The question was which of these 13 crystals of space group Pm-3m has a maximum zone-centre phonon frequency without LO shift of 545 cm⁻¹, give or take 20 cm⁻¹. I ran the candidates one by one with PBEsol in VASP.

From earlier calculations, the candidates have the following bulk moduli.

```
candidate  bulk modulus (GPa)
K3IO                    21.13
La3InN                  71.99
Lu3MgO                  82.00
Ca3AsCl3                41.02
Hf3VN4                 280.42
Sc3InN                 115.08
Hf3InN4                241.78
Sr3CaSe4                46.90
InNi3N                 210.41
Ti3CdC                 157.62
Rb3AuO                  18.05
Hf4CN3                 284.65
Cr3GaN                 261.83
```

I chose by bulk modulus. In earlier results for crystals of space group Pm-3m, crystals with a higher bulk modulus mostly have a higher maximum zone-centre phonon frequency without LO shift.

1. First up was Lu3MgO. The result was 382 cm⁻¹.
2. That falls short. A crystal with a higher bulk modulus should help, so I ran InNi3N, whose bulk modulus is 210.41 GPa. It gave 540 cm⁻¹.

This one fits, so I stopped here.